Which of 10 films that contain antimony has an electron affinity of 3.75 eV, within 0.05 eV? We calculate the electron affinity one candidate at a time with PBEsol in SIESTA. The calculations start from structures that had already been relaxed with PBE.

The band gap of each candidate is known from earlier calculations and is listed in the following table.

```
candidate,crystal structure,film,band gap (eV)
GaInSbAs(11-20),R3m,8.8 Å,0.850
Al3InSb2P2(010),Cm,10.6 Å,0.793
NaSb(001),P2_1/c,5.6 Å,1.199
Al5SbAsP3(100),–,"8 Å, Sb at the surface",1.164
KSbO3(11-20),R-3,11.0 Å,2.203
CaZn2Sb2(11-20),P-3m1,4.5 Å,1.514
Al2Ga3SbAs4(010),Imm2,8.3 Å,0.840
Al2Ga3SbN6(100),–,"10 Å, Sb at the surface",2.204
Al2GaIn2Sb5(100),Imm2,9.1 Å,0.906
In3SbAs2(100),Imm2,8.9 Å,0.827
```

For films that contain antimony, earlier results indicate that the electron affinity is mostly smaller where the band gap is larger, and the search made use of this.

For the first candidate, Al2Ga3SbN6(100), the calculation gives 2.90 eV. Since the result lies below the target, we turn to a crystal with a smaller band gap, namely CaZn2Sb2(11-20) (1.514 eV), which yields 3.10 eV. To raise the result, we choose a crystal with a smaller band gap, GaInSbAs(11-20) at 0.850 eV, which gives 3.87 eV. The straight line through the last two points reaches the target at a band gap near 0.953 eV, and Al2GaIn2Sb5(100), whose band gap of 0.906 eV is closest among those left, yields 3.73 eV. This is the crystal that was sought, and the search ends here.